### Finding a crystal with a chosen effective electron mass among crystals that contain indium

Which of 14 crystals that contain indium has an effective electron mass of 0.220 mₑ, within 0.020 mₑ? We calculate the effective electron mass with PBEsol in GPAW 26.7.0, one candidate at a time.

Earlier calculations give us a starting point: the minimum direct gap of each candidate, shown in the table below.

```
candidate    structure  minimum direct gap (eV)
In8SiGeO16         P-1                     1.16
LiIn3P2Te2       P-4m2                     0.71
Na3InF6          Fm-3m                     4.85
YSc2InN4          P2/m                     0.71
AlIn3As2P2          Cm                     0.53
Al2InAs2P           Cm                     1.26
NaIn2AgS4         C2/m                     0.98
CsInBrCl          P4mm                     2.74
ScAl3In2N6        P3m1                     0.75
Al2Ga5InAs8         Cm                     0.39
LiInS2           I-42d                     2.16
In2GeSnO6           R3                     1.60
Y3Sc2InN6           Cm                     0.94
Ga5InAs3P3          Pm                     0.65
```

Earlier results show that, for crystals that contain indium, the effective electron mass is mostly larger where the minimum direct gap is larger. This is the rule we use to pick candidates.

We begin with AlIn3As2P2, which gives 0.048 mₑ. The value lies below the target, so we turn to In2GeSnO6, whose minimum direct gap of 1.60 eV is larger. It comes out at 0.542 mₑ. A straight line through the last two results puts the target at a minimum direct gap of about 0.90 eV. Of the candidates left, Y3Sc2InN6 comes nearest (0.94 eV), and it gives 0.338 mₑ. A linear estimate from the last two results suggests a minimum direct gap of roughly 0.56 eV. Ga5InAs3P3, with 0.65 eV, is the nearest candidate left, and its result is 0.058 mₑ. From a straight line through the previous two results, the target should sit at a minimum direct gap near 0.82 eV. The best match left is ScAl3In2N6, whose minimum direct gap is 0.75 eV, and it gives 0.217 mₑ. That makes this crystal the one we wanted, and the search is done.